We now use GPAW 26.7.0 and HSE06@PBE to find out at what strain along [001] under uniaxial stress the band gap of Al5Ga3As8 (Cm) comes to 1.711 eV, allowing a tolerance of 0.008 eV. The crystal structures used here had already been relaxed with r2SCAN, which is a different method. You cannot pick any setting you like, though. A run can be carried out at 0, +0.75, +1.5 and +2.25 % only.

The first run, at 0 %, gives 1.801 eV. Our first run sat at one end of the range of settings, and the value it gave was too high. The only way forward is towards the other end, so we try +0.75 % next and obtain 1.765 eV. That step was in the right direction but fell short, so we continue to +1.5 %, which gives 1.708 eV. This is within the tolerance, so the search ends here. Interpolating between the runs we have made, exactly 1.711 eV corresponds to about +1.461 %.